At what biaxial strain in the (001) plane does the mean nearest-neighbour distance of Si3Ge2SnC2 (Pmm2) come to 2.1035 Å, within 0.0010 Å? To find out, we ran PBEsol calculations in GPAW at several settings. Only the settings 0, +1, +2 and +3 % are available for runs, so the search is limited to these.

The search begins at 0 %, where the value is 2.0782 Å. Our current value is too low. Physics points the way here: stretching a crystal usually moves its atoms apart. Following that, we moved to +1 % and obtained 2.0869 Å. A linear estimate based on the last two runs suggests about +2.9 %, so the next run is at +3 %, which comes out at 2.1035 Å. This meets the tolerance, and the search is finished.